A search over the biaxial strain in the plane normal to [001] for a given volume per atom of Au (fcc)

The exercise asked at which biaxial strain in the plane normal to [001] the volume per atom of Au (fcc) reached 17.92 Å³, within 0.01 Å³. Calculations with PBE in the unnamed plane-wave code were used to answer it. Only -3, -2.5, -2, -1.5, -1, -0.5, 0, +0.5, +1, +1.5, +2, +2.5 and +3 % were open to calculation, so the answer had to be chosen from among these values.

We began at 0 % and obtained 17.97 Å³. At this stage the value was too high. It is known that stretching a crystal usually gives it more volume. The search therefore continued with -2.5 %, and the result was 17.82 Å³.

From the last two runs, a linear estimate put the target at about -0.83 %. The nearest setting we could use was -1 %. It gave 17.92 Å³. This fell within the tolerance, so the search was complete after three runs.

All runs from this exercise are collected in the following table in the order in which they were made.

```
strain (%)  volume per atom (Å³)
0                          17.97
-2.5                       17.82
-1                         17.92
```